We look for the share of P replaced by As that gives MgP4 (P2_1/c) a refractive index at 193 nm of 1.8, within 0.1, using r2SCAN (shifted to the evGW0@r2SCAN gap) calculations in VASP. The settings that can be run are 0, 12.5, 50, 75 and 100 %, and nothing in between.

Starting at 12.5 %, the result is 2.6. Next, to find out which way to move from a value that is too high, we run at 75 %: 1.9. This result lies within the tolerance, and the search ends here.